Among 16 crystals that contain niobium, the aim was to find one with an elastic constant C11 of 378.8 GPa, within 10.0 GPa. Each candidate was calculated separately with PET-OMat-S in UPET 0.3.1.

Before the search, the formation energy of each candidate was collected from earlier calculations:

```
candidate   structure  formation energy (eV/atom)
TiNb3N4         P-6m2                      −1.247
TaNbC           P-3m1                      −0.574
HfNb2WN2         P4mm                      −0.616
NbAlRu2       Heusler                      −0.619
TaNbCo6        P4/mmm                      −0.196
TaNbC2           R-3m                      −0.583
Hf3NbC4         Pm-3m                      −0.901
TiNbH4           R-3m                      −0.382
Nb2Cu3         P4/nmm                       0.066
Zr2NbCN2        P-3m1                      −1.254
RbNbN2           R-3m                      −0.565
NbCrAlC         P-6m2                      −0.311
NbCo2Rh        P4/mmm                      −0.257
NbSi3N4         Pm-3m                       0.173
Ta2NbMo2C5     I4/mmm                      −0.303
Ti2Nb3N5       I4/mmm                      −1.267
```

For crystals that contain niobium, earlier results had shown that a higher formation energy mostly went with a lower elastic constant C11. The next candidate was chosen with this in mind. The first calculation was for Ti2Nb3N5, and the result was 466.1 GPa. The value was too high. The next candidate therefore had a higher formation energy: Hf3NbC4, with −0.901 eV/atom, which gave 524.9 GPa. Contrary to the rule of thumb, the result for Hf3NbC4 was further from the target. So the formation energy was not all that counted, and I carried on with the search. Since the result was above the target, I moved to a higher formation energy and took NbCrAlC (−0.311 eV/atom). This gave 283.1 GPa. A linear estimate from the last two results placed the target at a formation energy of about −0.545 eV/atom. The nearest candidate left was RbNbN2 (−0.565 eV/atom), which gave 300.3 GPa. Since the result was below the target, I moved to a lower formation energy and took NbAlRu2 (−0.619 eV/atom). This gave 382.2 GPa. Since this was close enough to 378.8 GPa, this crystal was the one looked for and the search ended after five runs.